The question was which of 13 crystals that contain scandium had a band gap of 0.5 eV, within 0.1 eV. We calculated the band gap one candidate at a time, with PBE in FLEUR MaX-R8.1. The mean atomic mass did not need calculating. It was known for all candidates, as follows.

```
candidate          mean atomic mass (u)
Sc2AlGa (Cmmm)                     46.7
YScAlN3 (Imm2)                     33.8
Y2Sc3InN6 (C2/m)                   42.6
Sc3Ga2N5 (I4/mmm)                  34.4
Sc4GaIn2N7 (Imm2)                  41.2
Sc2O3 (R-3c)                       27.6
ScV2N2Cl (P-6m2)                   35.1
ScAl3N4 (Pm-3m)                    22.7
La3ScAg4 (Im-3m)                  111.6
ScInN2 (C2)                        46.9
Lu2ScIn9 (P-3m1)                  119.0
ScNbO4 (Cmmm)                      33.6
YScTi2O6 (P3m1)                    32.6
```

Earlier results for crystals that contain scandium showed a pattern. Those with a higher mean atomic mass mostly had a smaller band gap. This guided the choice.

We started with Sc2AlGa. It gave 0.0 eV.

The value fell short, so we moved to a lower mean atomic mass. Sc3Ga2N5, at 34.4 u, gave 0.5 eV.

That result lay within the tolerance. This was the crystal looked for, found after two runs.